### The share of Ta replaced by Nb at which Ta2O5 (Cm) has the wanted mean nearest-neighbour distance

I looked for the share of Ta replaced by Nb at which the mean nearest-neighbour distance of Ta2O5 (Cm) hits 1.9389 Å (tolerance 0.0010 Å), using r2SCAN in VASP. Runs are only available at 0, 33.3, 83.3 and 100 %.

Starting at 33.3 %: 1.9299 Å. That is too low, and one run doesn't tell which way to go, so I tried 0 %: 1.9390 Å.

0 % does it, with 1.9390 Å against the target of 1.9389 Å. Total: two runs. Between the runs, exactly 1.9389 Å corresponds to about 0.4 % by interpolation.